Finding the strain along [001] under uniaxial stress that gives HfSiO4 (Cmmm) the wanted maximum zone-centre phonon frequency without LO shift

The question is at which strain along [001] under uniaxial stress the maximum zone-centre phonon frequency without LO shift of HfSiO4 (Cmmm) reaches 830.19 cm⁻¹, within 0.40 cm⁻¹. We answer it with PET-OMat-S calculations in UPET. The set of possible runs is limited to -1.5, -0.75, 0, +0.75 and +1.5 %.

So first we try 0 %. That gives 832.39 cm⁻¹. That's over the target, and a single run doesn't show the direction. So we try +1.5 %, and that gives 828.80 cm⁻¹. If we draw a straight line through the last two runs, it reaches the target at about +0.92 %. The nearest setting we can use is +0.75 %, and that gives 830.46 cm⁻¹. That meets the target of 830.19 cm⁻¹ within the tolerance. The search took three runs in total.